Which of 11 crystals of space group Cm has a volume per atom of 25.185 Å³, within 0.800 Å³? We calculate the volume per atom one candidate at a time with PET-MAD-S 1.6 in UPET 0.3.1.

Below, we list the mean atomic mass of each candidate, available before the search.

| candidate | mean atomic mass (u) |
|---|---|
| Cd10TeSe8S | 95.78 |
| Al2GaInSbAs3 | 73.13 |
| TiWO4 | 49.28 |
| Si6SnC3 | 32.33 |
| Mg4Se3S | 45.77 |
| Sr2Pb2BiAs2Cl3 | 105.48 |
| Zr3Hf3N4O6 | 60.07 |
| Mg2ZnCdTe4 | 92.10 |
| Sn2Bi2Te4Se | 138.31 |
| MgCdTeS | 74.09 |
| Si2Ge3C5 | 33.41 |

For crystals of space group Cm, earlier results show that the volume per atom mostly rises with the mean atomic mass, with a higher mean atomic mass giving a larger volume per atom. This steers the search.

Our first calculation, for Si6SnC3, yields a volume per atom of 13.816 Å³.

Too low. We therefore turn to MgCdTeS, whose mean atomic mass is higher at 74.09 u, and obtain 28.618 Å³.

The linear estimate through the last two points is a mean atomic mass of 64.40 u. The nearest candidate still open is Zr3Hf3N4O6, with 60.07 u. The result is 14.135 Å³.

By linear estimate from the last two results, the target lies near a mean atomic mass of 70.77 u. The closest remaining candidate, Al2GaInSbAs3 at 73.13 u, gives 25.760 Å³.

The result for Al2GaInSbAs3, 25.760 Å³, meets the target of 25.185 Å³, so we stop here.